Which of the 10 crystals of space group I-42d reaches a density of 4.080 g/cm³, within 0.100 g/cm³, follows from calculations with SevenNet-0 in SevenNet, run for one candidate at a time.

Each candidate comes with a known mean atomic mass, given below.

```
candidate  mean atomic mass (u)
MgSnAs2                   73.21
SiS2                      30.74
ScCuS2                    43.16
GeSn3                    107.19
ZnSiP2                    38.85
HfSi2N4                   41.53
CdSnP2                    73.27
CdSiP2                    50.61
AlCuO2                    30.63
CdGeP2                    61.75
```

Earlier results for crystals of space group I-42d show that those with a higher mean atomic mass mostly have a higher density. This guides the choice of candidates. The search starts with ScCuS2, whose density comes out at 3.348 g/cm³. That is too low, so the next candidate has a higher mean atomic mass: CdSiP2, with a mean atomic mass of 50.61 u. It gives 3.877 g/cm³. A straight line through the last two results reaches the target at a mean atomic mass near 53.47 u. Nearest among those left is CdGeP2 (61.75 u), with a result of 4.421 g/cm³. The search ends without a match. The results so far and the rule that guides the search place the wanted crystal at a mean atomic mass between 50.61 u and 61.75 u, but no untried candidate falls in that range. The closest result belongs to CdSiP2, at 3.877 g/cm³.